## Searching crystals of four elements for a chosen effective electron mass

We look for the crystal among 13 crystals of four elements whose effective electron mass is 0.141 mₑ, within 0.030 mₑ, and calculate the effective electron mass of one candidate at a time with PBE in VASP 6.6.1.

The table below collects the band gap of every candidate, taken from earlier calculations.

```
candidate,band gap (eV)
MgZnTeSe (P3m1),0.472
ZrHf2TiO8 (P-4m2),2.294
AlB2PN2 (I-4m2),1.068
Bi2Sb2Te5Se (Cm),0.428
Zn3CdHg2S6 (Cm),0.647
GaBSbP (R3m),0.713
YScAl2N4 (Cm),1.071
SiGe4SnN8 (P1),1.379
CaZr8Pb7O24 (Pm-3m),2.504
Si2SnCO8 (P3),2.618
Zr2PtSnS8 (C2/c),0.690
K2CuBiBr6 (Fm-3m),0.620
HfGaN2F (P-6m2),1.521
```

Earlier results indicate that, within crystals of four elements, the effective electron mass is mostly larger where the band gap is larger. This trend guides the selection. We begin with K2CuBiBr6 and obtain 0.282 mₑ. Since the value is too high, the search moves to Bi2Sb2Te5Se, whose band gap is smaller at 0.428 eV. Its result is 0.124 mₑ. This matches the target of 0.141 mₑ, and the search stops after two runs.